Finding the pressure that gives In2Cu (CdI2 type) a chosen maximum zone-centre phonon frequency without LO shift

In this search, the setting that changes is the pressure, and the goal is a maximum zone-centre phonon frequency without LO shift of 201.5 cm⁻¹ for In2Cu (CdI2 type), within 1.0 cm⁻¹. All runs use PET-MAD-S 1.6 in UPET 0.3.1. Only the following settings can be computed: 0, 1, 2 and 4 GPa.

The search opens at 4 GPa, with a result of 212.3 cm⁻¹. The first run already used a setting at one end of the available range, and its result came out too high. That leaves only settings on one side to try, so the next run uses 1 GPa. It gives 196.0 cm⁻¹. A linear estimate from the last two runs puts the target near 2.0 GPa. The nearest setting we can use is 2 GPa, and it yields 201.8 cm⁻¹. With this, the target of 201.5 cm⁻¹ is met within the tolerance, and no further runs are needed.